Finding the biaxial strain in the (0001) plane that gives CrAgTeSe (R3m) a chosen volume per atom

The volume per atom of CrAgTeSe (R3m) should come to 26.028 Å³, within 0.030 Å³. The question is which biaxial strain in the (0001) plane achieves this. Runs with PBEsol in VASP 6.6.1 are used to find out. Settings are fixed in advance. They are -3, -1.5, 0, +1.5 and +3 %, and runs are possible at these only.

The search starts at 0 %. The result is 26.205 Å³. So far the result is too high. Since stretching a crystal usually gives it more volume, the search moves to −3 %. That run gives 25.914 Å³. A linear estimate from the last two runs points to about −1.8 %. The closest setting that can be used is −1.5 %. The result there is 26.034 Å³. The result meets the target of 26.028 Å³ within the tolerance. The search stops after three runs.